This record covers a search among 12 crystals of space group P1 for a band gap of 1.00 eV within 0.10 eV. The band gap of each candidate was calculated individually, using r2SCAN in the unnamed plane-wave code. The structures were not relaxed in these runs. They had been relaxed earlier with PBE. Known values of the mean atomic mass for the candidates are tabulated below.

```
candidate      mean atomic mass (u)
CrW4MoN6                      80.61
Hf2Sn2TeSe2S5                 86.69
Si3GeSn2C4                    44.23
Al5Ga4In3As12                 69.06
Al3GaIn2N6                    38.70
AlGa4In7As12                  83.69
Al3Ga2InN6                    34.94
Fe4NiPd3Pt4                  115.14
Fe4Ni3PdPt4                  107.18
LuTaO4                        69.99
Mg2Zn2Si4P5N3                 30.54
Li4Ge2Se5S                    49.99
```

The candidates were ordered using a trend found in earlier results for crystals of space group P1: those with a higher mean atomic mass mostly had a smaller band gap.

A first calculation for AlGa4In7As12 returned 0.17 eV.

The value was below the target. Al5Ga4In3As12 followed, with a lower mean atomic mass of 69.06 u, and yielded 1.04 eV.

The requirement was met, and no further crystals were examined.